## A search over the strain along [110] under uniaxial stress for a target uniaxial stress in SrHfO3 (cubic perovskite)

For SrHfO3 (cubic perovskite), the task is to find the strain along [110] under uniaxial stress at which the uniaxial stress comes to 3.5 GPa, give or take 0.4 GPa. The runs were done with PBE in VASP 6.6.1. Since the calculations can only be done at -1.6, -0.8, +0.8 and +1.6 %, the question really comes down to which of these settings gets closest.

At -1.6 %, the starting point, the result is -3.7 GPa.

The current result is too low, and more stretching needs more tensile stress. Putting those two together, the next setting to try was +0.8 %. It gave 1.8 GPa.

If the value changed linearly, the target would be reached near +1.54 %. So the next run is at +1.6 %, the nearest setting available, giving 3.6 GPa.

This result is within the tolerance, which ends the search.